Out of 8 films that contain nitrogen, which one has an ionisation energy of 3.185 eV (within 0.090 eV)? To find out, we calculated the ionisation energy for the candidates one after the other, using PW91 in Quantum ESPRESSO. The structures we used were relaxed beforehand with a different method, PBE. From earlier calculations we already know the band gap for every candidate. These values are shown here:

```
candidate       crystal structure                     film  band gap (eV)
NbN(110)                   I4_1md                    5.1 Å           0.15
Si3N4(0001)                P6_3/m                    5.9 Å           2.23
Sc2AlN3(10-10)              P-3m1                   10.8 Å           0.94
MgSiN2(110)                 I-42d                    8.2 Å           2.50
Sc5AlN6(100)                 C2/m                   14.2 Å           0.22
LuScN2(001)                     –  10 Å, Sc at the surface           0.34
In2PN(11-20)                 P3m1                    7.8 Å           0.63
LuN(001)                        –  10 Å, Lu at the surface           0.36
```

Earlier results for films that contain nitrogen show that those with a larger band gap mostly have a higher ionisation energy. We used this to guide which candidate to try.

First we calculated Si3N4(0001): 6.218 eV. This is too high, so next we tried a crystal with a smaller band gap: NbN(110), whose band gap is 0.15 eV. It gives 3.042 eV. Drawing a straight line through the two latest results, we expect the target near a band gap of 0.24 eV. The closest remaining candidate is Sc5AlN6(100) at 0.22 eV, which gives 3.196 eV. This crystal fits the target of 3.185 eV, and the search ends after three runs.